## Tuning the mean nearest-neighbour distance of Al2GaB2N5 (R3m) by strain along [0001] under uniaxial stress

The question is at which strain along [0001] under uniaxial stress the mean nearest-neighbour distance of Al2GaB2N5 (R3m) reaches 1.7063 Å, within 0.0010 Å. It is answered by calculations with PBE in Quantum ESPRESSO 7.5. At settings other than -3.6, -2.4, -1.2 and 0 %, no runs could be done.

The first run, at 0 %, gives 1.7136 Å. It is known that stretching a crystal usually moves its atoms apart. With the current value too high, the search therefore moves to −1.2 %, where the result is 1.7067 Å. This lies within the tolerance, and the search ends after two runs.